Which strain along [0001] under uniaxial stress gives MoP (WC type) the wanted volume per atom

The target was a volume per atom of 14.535 Å³ for MoP (WC type), within 0.006 Å³, reached by varying the strain along [0001] under uniaxial stress. The calculations used PBE in ABINIT 10.8.3. Runs were possible only at -0.8, 0, +0.8 and +1.6 %.

At 0 %, the first run gave 14.576 Å³. It is known that stretching a crystal usually gives it more volume. Because the current value was too high, -0.8 % was chosen next. It gave 14.536 Å³. This was within the tolerance, and the search for 14.535 Å³ ended after two runs.